The goal is a Fermi velocity of 5.043 ×10⁵ m/s, within 0.080 ×10⁵ m/s, among 10 crystals of space group P4/nmm. The candidates are calculated one by one with PBE+D3(BJ) in VASP. Below is the volume per atom of every candidate as obtained in earlier calculations.

```
candidate  volume per atom (Å³)
FeS                        15.4
InSb                       27.6
InP                        21.4
CoS                        15.0
FeTe                       20.4
NiSe                       16.7
CuS                        16.2
CoSe                       16.9
InAs                       23.4
NiS                        15.6
```

To pick candidates, we rely on what earlier results for crystals of space group P4/nmm show: those with a larger volume per atom mostly also have a higher Fermi velocity.

The search begins with CuS, at 3.484 ×10⁵ m/s.

Below target. The next choice is InP, with a larger volume per atom of 21.4 Å³. Its result is 3.800 ×10⁵ m/s.

Below target. A candidate with a larger volume per atom is taken: InSb, volume per atom = 27.6 Å³, giving 6.338 ×10⁵ m/s.

Drawing a straight line through the two latest results suggests a volume per atom of roughly 24.4 Å³. The closest remaining crystal is InAs, at 23.4 Å³, which yields 5.092 ×10⁵ m/s.

This is the crystal we were looking for, so the search ends here, after four runs.